The aim is to find the biaxial strain in the (001) plane at which the mean nearest-neighbour distance of WMo4C5 (Amm2) comes to 2.1799 Å, within 0.0010 Å. Calculations with MACE-MPA-0 in MACE are used for this. Runs can be carried out at the following settings only: -1.6, -0.8, 0, +0.8 and +1.6 %.

The first run, at 0 %, gives 2.1892 Å. It is known that stretching a crystal usually moves its atoms apart. With the current value too high, this points to -1.6 % as the next setting, which gives 2.1700 Å. From a straight line through the last two points, about -0.78 % is expected to meet the target. The nearest setting is -0.8 %, and it gives 2.1801 Å. This is within the tolerance, and the search ends here.